We want to find the biaxial strain in the (010) plane at which Mo2TeS3 (Imm2) attains a volume per atom of 19.458 Å³, to within 0.030 Å³. This is done with a series of calculations using MACE-MPA-0+D3(BJ) in MACE. A run is possible at each of 0, +0.75, +1.5 and +2.25 %, and these are the only settings we can use.

We begin at +0.75 %, where the calculation yields 19.677 Å³. The result up to this point is too high. It is known that stretching a crystal usually gives it more volume, so the setting has to be shifted accordingly, and with 0 % the calculation gives 19.466 Å³. This meets the target of 19.458 Å³ within the tolerance, and so the search is finished.